We seek the pressure for which the calculated density of PdTe2 (CdI2 type) equals 9.0 g/cm³ within 0.1 g/cm³. All runs use SCAN in VASP. For this question, the available settings are 0, 1.5, 3 and 6 GPa only.

A first calculation at 0 GPa gives 8.4 g/cm³. So far the value is too low. It is known that pressure raises the density. The search therefore moves to 1.5 GPa, with the result 8.6 g/cm³.

The change was in the right direction but too small. Going on to 6 GPa gives 9.0 g/cm³. This meets the target of 9.0 g/cm³ within the tolerance. The search is complete.